## Searching among crystals of space group Cm for a given band gap

Which of 15 crystals of space group Cm has a band gap of 3.39 eV, within 0.10 eV? The band gap is calculated with PBE0@PBE in GPAW, one candidate at a time. All structures had first been relaxed, using PBEsol. The table lists the known mean atomic mass of every candidate.

| candidate | mean atomic mass (u) |
|---|---|
| Ga2InBN4 | 40.14 |
| AlGa2As3 | 65.20 |
| Cd3Te2Se | 111.90 |
| AlGa2Sb3 | 88.62 |
| GaAlN2 | 31.18 |
| Cd2TeSe | 107.85 |
| AlGa2N3 | 34.74 |
| Al3Ga5N8 | 33.85 |
| KPTeH2O3 | 30.96 |
| Mg8TeSeS6 | 37.09 |
| Al3In5AsP7 | 59.17 |
| AlGa2P3 | 43.23 |
| Cs6ZnSnSe6 | 103.96 |
| Ta3NbO10 | 56.84 |
| Mg4GeSnSe4O4 | 47.75 |

The choice is guided by earlier results for crystals of space group Cm: where the mean atomic mass is higher, values of band gap are mostly lower.

The first candidate is GaAlN2, with a band gap of 4.98 eV. This is more than the target, which points toward a higher mean atomic mass. AlGa2As3, with 65.20 u, gives 1.98 eV. A linear estimate from the last two results points to a mean atomic mass of about 49.21 u. The nearest remaining candidate is Mg4GeSnSe4O4, at 47.75 u, which gives 2.10 eV. That is too low, so a crystal with a lower mean atomic mass comes next: AlGa2N3, with 34.74 u. It gives 4.54 eV. The last two results, joined by a straight line, suggest a mean atomic mass of about 40.87 u. Among the rest, Ga2InBN4 (40.14 u) is nearest. It gives 3.07 eV. Linear estimate from the last two results: a mean atomic mass of about 38.96 u. Next is Mg8TeSeS6, nearest at 37.09 u, giving 3.39 eV. Being close enough to 3.39 eV, this crystal ends the search.